At what biaxial strain in the (001) plane does the in-plane stress of NbNi3 (I4/mmm) come to -5.60 GPa, within a tolerance of 0.50 GPa? This is settled by calculations at the PBEsol level in Quantum ESPRESSO. Calculations are, however, available only at -1.5, -0.75, +0.75 and +1.5 %, so the answer must be drawn from these settings alone.

The calculation at +1.5 % returns 4.62 GPa. Because more stretching needs more tensile stress, a value that is too high indicates which side of the range to explore. The next run, at -0.75 %, yields -2.68 GPa. A linear estimate from the last two points places the target near -1.65 %, so the next run is at -1.5 %, the closest setting available. It gives -5.64 GPa. As this is within the tolerance of the target, the search is complete, having required three runs in all.